Which of 11 crystals that contain copper has a Debye temperature of 548.95 K, within 6.00 K? We calculate the Debye temperature for one candidate at a time, with SevenNet-l3i5 in SevenNet.

Earlier calculations give the mean nearest-neighbour distance of each candidate. The table below lists them.

\begin{tabular}{lrr}
\hline
candidate & structure & mean nearest-neighbour distance (Å) \\
\hline
CuAgSi4P6 & Cm & 2.2595 \\
MgScCu2 & Heusler & 2.7531 \\
Ni2Cu3 & C2/m & 2.4972 \\
CoCuRhIr & P3m1 & 2.5569 \\
ZnCuS2 & P3m1 & 2.2971 \\
Co3Cu5 & P2/m & 2.4824 \\
ZnCu3O4 & Pm-3m & 2.1283 \\
CuRu3 & P4/mmm & 2.6614 \\
Al3GaCu4O8 & C2/m & 1.8932 \\
Mn2AlInCd2Cu2 & P4mm & 2.7187 \\
AlNi2Cu3AgSn & Pmm2 & 2.6264 \\
\hline
\end{tabular}

Earlier results for crystals that contain copper show a pattern. Those with a larger mean nearest-neighbour distance mostly have a lower Debye temperature. We use this to choose the next candidate.

We begin with AlNi2Cu3AgSn and obtain 284.15 K.

The result is too low. A crystal with a smaller mean nearest-neighbour distance should help. We choose Al3GaCu4O8, at 1.8932 Å, and get 546.36 K.

With this crystal the search is complete.